Finding the pressure that gives Zn3CdO4 (Cm) a chosen lattice parameter c

We look for the pressure that brings the lattice parameter c of Zn3CdO4 (Cm) to 5.6503 Å, allowing a tolerance of 0.0100 Å. The calculations use PBE in VASP 6.6.1. Since calculations could be done at 0, 4, 8 and 12 GPa only, the question must be answered among these values.

A first calculation at 0 GPa yields 5.8601 Å. At present the result is too high. We know that pressure usually shortens the lattice parameters, and this points towards 8 GPa. That setting gives 5.7254 Å. Fitting a straight line to the last two runs puts the target at about 12.5 GPa. We take 12 GPa, as close as we can get, and find 5.6434 Å. The result is therefore acceptable and no further runs are needed.

For reference, the table below gathers all the runs, in the order in which they were made.

```
pressure (GPa)	c (Å)
0	5.8601
8	5.7254
12	5.6434
```